**Searching among crystals that contain aluminium for a target formation energy**

Which of these 13 crystals that contain aluminium has a formation energy of -1.2583 eV/atom, within 0.0700 eV/atom? We calculate the formation energy with HSE06 in VASP 6.6.1, one candidate at a time.

The table below lists the mean nearest-neighbour distance of each candidate, taken from earlier calculations.

```
candidate          structure  mean nearest-neighbour distance (Å)
Mg2AlCuS4              I-42m                                2.317
Al2AgAsSe2             I-4m2                                2.468
Al3GaSb3P                R3m                                2.516
AlGaCu2Se4               I-4                                2.415
Mg2AlCuSe4             I-42m                                2.449
Mg2NbAlO6              Fm-3m                                2.012
AlAgSe2                P-4m2                                2.476
ZnAlPSe                  R3m                                2.380
AlTlSe2               I4/mcm                                2.609
YAlO3       cubic perovskite                                1.990
AlPt               CsCl type                                2.654
AlGaAg2Se4               I-4                                2.470
ZnAlCdAgS4               I-4                                2.346
```

We can use what is known about crystals that contain aluminium. In earlier results, those with a larger mean nearest-neighbour distance mostly had a higher formation energy, and we choose the next candidate accordingly.

1. Our first calculation is for AlPt, with a result of -1.1031 eV/atom.
2. That is too high, so we turn to a crystal with a smaller mean nearest-neighbour distance: AlTlSe2, with 2.609 Å. It gives -0.8589 eV/atom.
3. With AlTlSe2, the result moved away from the target although the mean nearest-neighbour distance pointed the other way. We take this into account and go on. Since we are above the target, we move to a smaller mean nearest-neighbour distance. The candidate is Al3GaSb3P (2.516 Å), and it gives -0.3210 eV/atom.
4. The result for Al3GaSb3P moved away from the target, against the rule of thumb. So mean nearest-neighbour distance is not all that counts, and we carry on with the search. To bring the result down, we pick a crystal with a smaller mean nearest-neighbour distance, namely Mg2AlCuS4 at 2.317 Å. The calculation gives -1.2518 eV/atom.

That is within the tolerance, so this crystal is the one we wanted.